The question addressed is at which strain along [001] under uniaxial stress the mean nearest-neighbour distance of Al5AsP4 (I-4) reaches 2.366 Å, within 0.001 Å. This is answered by PBE+D3(BJ) calculations in VASP. Runs are possible at -2.4, -1.2, 0, +1.2 and +2.4 % and at no other settings.

A first run was made at 0 %, giving 2.369 Å.
It is known that stretching a crystal usually moves its atoms apart. As the current value is too high, -2.4 % is chosen for the next run, and a value of 2.364 Å is obtained.
According to a straight line through the last two points, the target lies at about -1.4 %. A run at the nearest setting, -1.2 %, yielded 2.366 Å.
As the target is reached within the tolerance, the search is stopped. Three runs were made in all.